## The biaxial strain in the (100) plane that brings ScAl2InN4 (Pm) to a chosen mean nearest-neighbour distance

This search looks for the biaxial strain in the (100) plane that gives ScAl2InN4 (Pm) a mean nearest-neighbour distance of 1.9462 Å, within 0.0006 Å. Each run is a calculation with PBEsol in GPAW. The calculations could be run only at 0, +0.5, +1 and +1.5 %.

The search begins at +0.5 %, which gives 1.9503 Å. A known effect guides the next step: stretching a crystal usually moves its atoms apart. The value so far is too high. So the search moves to 0 %. That run gives 1.9465 Å. It lies within the tolerance of the target. No further run is needed.